Target: a density of 5.176 g/cm³ for Ti5Pd3Si8 (Pm), within 0.050 g/cm³. The setting varied is share of Pd replaced by Ni, and each run is carried out with MACE-MPA-0 in MACE. Runs are possible at 0, 33.3, 66.7 and 100 % and at no other setting.

We start at 66.7 %, which gives 5.040 g/cm³.

The result falls short of the target. To establish the direction, a further run is made at 0 %, returning 5.517 g/cm³.

A linear estimate from the last two results puts the target at roughly 48 %, so the next run is at 33.3 %. It gives 5.271 g/cm³.

Neither 33.3 % nor 66.7 % gives a result within the tolerance, although the target of 5.176 g/cm³ lies between their values and no setting exists between them. The best available is 33.3 % with 5.271 g/cm³. By straight-line interpolation, the target would be reached at about 47 %.

Each run discussed in this section appears in the table below, listed in the order in which it was made.

| share replaced (%) | density (g/cm³) |
|---|---|
| 66.7 | 5.040 |
| 0 | 5.517 |
| 33.3 | 5.271 |